For GeSn2Te3 (P-3m1), the volume per atom depends on the strain along [1-100] under uniaxial stress. We look for the setting that gives 30.991 Å³, within 0.010 Å³, using PET-OMat-S in UPET 0.3.1. The available settings are limited to 0, +0.8, +1.6 and +2.4 %. Other settings cannot be computed.

We start at 0 %. The result is 30.830 Å³. Here the result is too low. Since stretching a crystal usually gives it more volume, we can tell where to look rather than guess. The next run uses +1.6 %, and it yields 30.995 Å³. This is within the tolerance of the target, so the search ends after two runs. For exactly 30.991 Å³, interpolation between the runs suggests a setting of about +1.561 %.